Our task is to find the biaxial strain in the (100) plane at which Pb3O4 (Pbam) has a band gap of 2.099 eV, within 0.006 eV. Calculations with M06-SX, run in VASP 6.6.1, will answer it. The crystal structures used here had been relaxed beforehand with r2SCAN. Only the settings -1.5, -0.75, 0, +0.75 and +1.5 % are open to calculation, and no values in between can be tried.

The search opens with a run at 0 %, which gives 2.131 eV. Too high, then. One point says nothing about direction, so we add a run at -0.75 % and obtain 2.160 eV. By a straight-line estimate from the two latest runs, we need about +0.83 %. The closest setting is +0.75 %, which gives 2.103 eV. That is close enough to the target of 2.099 eV, so we stop.